Finding the biaxial strain in the (001) plane that gives KNbO3 (cubic perovskite) its wanted band gap

At which biaxial strain in the (001) plane does the band gap of KNbO3 (cubic perovskite) reach 1.306 eV, within 0.010 eV? Calculations with PBE in SIESTA 5.4.2 answer this. The available runs use 0, +1, +2 and +3 %, and nothing lies in between.

The first run, at 0 %, gives 1.387 eV. The search starts at the end of the available range, but the value there is too high. As a result, every remaining candidate lies on one side, and +2 % comes next. It yields 1.287 eV.

The target lies between the results at 0 % and +2 %, so the next run is at +1 %, between them. It gives 1.337 eV. The search ends without a setting that fits. The results for the neighbours +1 % and +2 % enclose the target of 1.306 eV, but each misses it by more than the tolerance. The best available choice is +2 %, which gives 1.287 eV, while a straight line between the two points reaches 1.306 eV at about +1.6 %.